Among 10 crystals of three elements, one with a minimum direct gap of 4.676 eV, within 0.200 eV, is sought. Calculations use LDA in Quantum ESPRESSO, one candidate per run. Structures: relaxed in advance with PBEsol, not with the method used for these values.

Known mean atomic mass for all candidates:

```
candidate  structure  mean atomic mass (u)
AlIn2N3           R3                    50
HfTi3O8        P-4m2                    38
Sr3Hf2O7      I4/mmm                    61
MgSiO3          Pnma                    20
TiSiO4        P6_3mc                    23
TaInN2          P3m1                    81
SrCdF4        P4/mmm                    46
ZrHfO4            Pc                    56
HfZnN2      I4_1/amd                    68
Cs4P3Cl3          Cm                    73
```

Earlier results for crystals of three elements show that a higher mean atomic mass mostly goes with a smaller minimum direct gap. This guides the choice among crystals of three elements.

SrCdF4 is calculated first. Its minimum direct gap is 3.985 eV. The result is below the target, so the next candidate has a lower mean atomic mass: TiSiO4, at 23 u. It gives 4.072 eV. To raise the value, a crystal with a lower mean atomic mass is taken: MgSiO3, at 20 u. Its result is 5.938 eV. Search closed without a match. The results so far and the search rule place the wanted crystal at a mean atomic mass between 20 u and 23 u. None of the untried candidates falls in that interval. Closest result: TiSiO4, at 4.072 eV.